To find the share of Ge replaced by Sn that gives SiGe (P-6m2) a maximum zone-centre vibration frequency of 468.77 cm⁻¹ within 1.00 cm⁻¹, I ran r2SCAN calculations in the unnamed code. Runs are possible only at 0, 16.7, 50, 83.3 and 100 %.

The first setting is 0 %. The result is 471.08 cm⁻¹.

With the first run at the limit of the range giving a value that was too high, every remaining setting lies on one side of it. Next in line was 50 %, which gave 453.85 cm⁻¹.

The results at 0 % and 50 % bracket the target. At 16.7 %, between them, the value is 464.55 cm⁻¹.

There is no setting that meets 468.77 cm⁻¹ within the tolerance. The results for the neighbouring settings 0 % and 16.7 % lie on either side of it, and neither is close enough. 0 % is the closer one, at 471.08 cm⁻¹. Joining the two results with a straight line gives about 6 % for the target.